**Finding the strain along [100] under uniaxial stress that gives Hf3Nb3C2N4 (C2/m) a target transverse strain**

Using r2SCAN in VASP 6.6.1, we seek the strain along [100] under uniaxial stress for which the transverse strain of Hf3Nb3C2N4 (C2/m) comes to -0.12 %, allowing a tolerance of 0.03 %. Runs were possible at -1, -0.5, +0.5 and +1 % and at no other settings, which limits the question to these points.

A first calculation at -1 % gives 0.28 %. The value so far was too high. Because a crystal that is stretched in one direction usually shrinks across it, the next run used -0.5 %, which gave 0.14 %. Following a linear estimate of about +0.43 % from the last two runs, we take the closest available setting, +0.5 %, which gives -0.14 %. This lies within the tolerance, so the search ends here.